# A scan over the strain along [001] under uniaxial stress to reach a wanted volume per atom for ScGeSbTe4 (I-4m2)

We want to find the strain along [001] under uniaxial stress that brings the volume per atom of ScGeSbTe4 (I-4m2) to 31.380 Å³, give or take 0.030 Å³, using PBE in VASP 6.6.1. Runs can be done at -0.75, 0, +0.75 and +1.5 %, but not at any setting in between or beyond.

The first run, at 0 %, gives 31.178 Å³. So far the value is too low. Since stretching a crystal usually gives it more volume, the next setting to try is +0.75 %, which gives 31.379 Å³. That falls close enough to 31.380 Å³, and the search is done.